We seek the biaxial strain in the (001) plane at which Zn2BeHgTe4 (C2) has a minimum direct gap of 1.75 eV, to within 0.02 eV. The answer comes from HSE06@PBE calculations run in GPAW. All calculations start from structures that had been relaxed with PBEsol. Calculations are available only at 0, +0.8, +1.6 and +2.4 %.

At 0 %, the first calculation gives 1.82 eV. The opening run, at an outermost setting, returned a value above the target. All remaining candidates lie on one side of it. The search continues with +1.6 %, which gives 1.63 eV. Drawing a straight line through the two latest points places the target near +0.59 %. The run is made at +0.8 %, the nearest available setting, and gives 1.74 eV. With this value the target is reached within the tolerance. The search is complete.